# Finding the share of In replaced by Tl that gives In4CdAs4Se (R3m) a target volume per atom

At which share of In replaced by Tl does the volume per atom of In4CdAs4Se (R3m) reach 28.8 Å³, within 0.1 Å³? Calculations with MACE-MPA-0+D3(BJ) in MACE 0.3.16 answer this. Only the settings 0, 25, 50 and 75 % are available for runs.

The search starts at 75 % with a result of 29.6 Å³. The first run was made at an end of the range, and its value exceeds the target. This leaves settings on one side only, and 50 %, run next, gives 29.5 Å³. The direction was right but the step too short. Going further, to 0 %, gives 28.8 Å³. The tolerance is met, which completes the search after three runs.